The aim was to find, among 10 films with (001) faces that contain silicon, one whose work function is 4.65 eV to within 0.02 eV, calculating candidates one after another with PBE in VASP.

For each candidate the mean nearest-neighbour distance is already known from earlier calculations:

| candidate | crystal structure | film | mean nearest-neighbour distance (Å) |
|---|---|---|---|
| NiRuSiGe(001) | P2_1 | 14.3 Å | 2.39 |
| RhSi(001) | P2_13 | 9.4 Å | 2.45 |
| TiSi2(001) | Fddd | 4.3 Å | 2.48 |
| HfPtSi(001) | Pnma | 15.1 Å | 2.56 |
| WSi2(001) | I4/mmm | 7.9 Å | 2.56 |
| NiSi(001) | P2_13 | 4.5 Å | 2.30 |
| ZrSi2(001) | Cmcm | 5.5 Å | 2.54 |
| CoIrSi2(001) | P2_1 | 9.3 Å | 2.36 |
| WMo2Si6(001) | C222 | 19.9 Å | 2.53 |
| TiSi(001) | Pnma | 12.5 Å | 2.47 |

For films with (001) faces that contain silicon, earlier results show a smaller work function mostly where the mean nearest-neighbour distance is larger, so this trend guides the search. For RhSi(001), the first candidate, the work function is 4.53 eV. Too low, so a smaller mean nearest-neighbour distance was needed next. NiRuSiGe(001), with a mean nearest-neighbour distance of 2.39 Å, yields 4.65 eV. With this the target of 4.65 eV is met within the tolerance, and this crystal is the answer.